A crystal with a band gap of 4.2 eV, within 0.2 eV, is sought among 9 crystals of space group P321. One candidate at a time is calculated with r2SCAN in VASP. Before these calculations, the structures were relaxed with PBEsol. The table gives the known mean atomic mass for every candidate.

\begin{tabular}{lr}
\hline
candidate & mean atomic mass (u) \\
\hline
Rb3Sb2Cl9 & 58.5 \\
TiSiO4 & 23.3 \\
ZrSiO4 & 30.6 \\
TiNbN2 & 42.2 \\
K3Sb2Cl9 & 48.6 \\
SiGeO4 & 27.5 \\
TaNbN2 & 75.5 \\
NbMoN2 & 54.2 \\
LiAg2F6 & 37.4 \\
\hline
\end{tabular}

For crystals of space group P321, earlier results link the mean atomic mass to the band gap. Those with a higher mean atomic mass mostly have a smaller band gap. The search makes use of this trend.

The first candidate is K3Sb2Cl9, with a band gap of 2.6 eV. Too low a result calls for a lower mean atomic mass. The candidate LiAg2F6, at 37.4 u, gives 0.0 eV. LiAg2F6 does not follow the rule of thumb, as its result moved away from the target. Other factors besides the mean atomic mass play a role. Since the value is too low, SiGeO4 is taken next for its lower mean atomic mass of 27.5 u. The result is 4.2 eV. This crystal meets the target within the tolerance. The search is complete.